Calculations with r2SCAN in VASP 6.6.1 are used to determine the share of P replaced by As at which the maximum zone-centre vibration frequency of CaAgP (P-62m) equals 238.59 cm⁻¹, within a tolerance of 2.00 cm⁻¹. Runs are available at 0, 33.3, 66.7 and 100 % and at no other settings.

The run at 33.3 % serves as a starting point and gives 266.79 cm⁻¹. This is too high. Since a single run does not show in which direction to proceed, a second run is made at 0 %. It gives 268.88 cm⁻¹.

The last step went in the wrong direction, so the next run is made on the other side, at 100 %. It gives 238.50 cm⁻¹. With this value the target of 238.59 cm⁻¹ is met within the tolerance, and the search is finished. By interpolation, the setting giving exactly 238.59 cm⁻¹ is about 99.8 %.

All of the runs discussed so far are collected in the following table, in the order of execution.

\begin{tabular}{lr}
\hline
share replaced (\%) & max. vibration at Γ (cm⁻¹) \\
\hline
33.3 & 266.79 \\
0 & 268.88 \\
100 & 238.50 \\
\hline
\end{tabular}